Task for GaInP2 (P-4m2): tune the biaxial strain in the (001) plane until the in-plane stress hits 2.2 GPa, within 0.2 GPa. All runs use AM05 in VASP 6.6.1. We can run the calculations only at -2, -1, +1 and +2 %.

The run at −1 % gives −1.1 GPa.

The current value is too low. Because more stretching needs more tensile stress, the search continues with +2 % and gets 2.1 GPa. This meets the target of 2.2 GPa, so no further runs are needed.